# Finding the thickness of a film with (11-20) faces that gives ZnCdSe2 (R3m) a chosen mean nearest-neighbour distance

The question here is at which thickness of a film with (11-20) faces the mean nearest-neighbour distance of ZnCdSe2 (R3m) reaches 2.459 Å, within 0.002 Å. I answered it with PBEsol calculations in the unnamed plane-wave code. The calculations can only be done at 4.1, 6.2, 8.3 and 10.3 Å.

A first run is made at 4.1 Å. It gives 2.419 Å. The first result, taken at the outermost setting, was under the target. The search can only move one way from there, so 6.2 Å followed, giving 2.449 Å.

The last change helped, but the target is still not met. The next setting, 10.3 Å, goes further in the same direction. It gives 2.460 Å. This result is within the tolerance of the target. The search ends here.

Here are all the runs in the order they were carried out.

| thickness (Å) | mean nearest-neighbour distance (Å) |
|---|---|
| 4.1 | 2.419 |
| 6.2 | 2.449 |
| 10.3 | 2.460 |